For YAl2GaN4 (P-42m), the shear strain between [110] and [001] giving a minimum direct gap of 2.408 eV within 0.007 eV is located with TPSS calculations in VASP. The calculations were based on structures previously relaxed with PBEsol. Results can be obtained at 0, +1.8, +3.6 and +5.4 % and at no intermediate or additional settings.

At 0 %, a value of 2.548 eV is obtained. A result above the target was obtained at the very first setting, which lay at one end of the range. Only one direction was therefore left open, and +3.6 % was run next, giving 2.487 eV. The last step went the right way but not far enough, so +5.4 % is tried next. It gives 2.410 eV. This result lies within the tolerance of the target value, so no further runs were made.